### Finding the pressure that gives Si2Ge (Imma) a chosen lattice parameter c

In this search, the setting that changes is the pressure, and the goal is a lattice parameter c of 5.475 Å for Si2Ge (Imma), within 0.005 Å. All runs use Tersoff in LAMMPS. Only the following settings can be computed: 0, 1.5, 3, 4.5 and 6 GPa.

At 4.5 GPa, the starting point, the result is 5.419 Å. With the current result too low, physics offers a clear hint: pressure usually shortens the lattice parameters. Following that hint, the search moves to 1.5 GPa, which gives 5.473 Å. This is close enough to the target of 5.475 Å, so the search stops after two runs.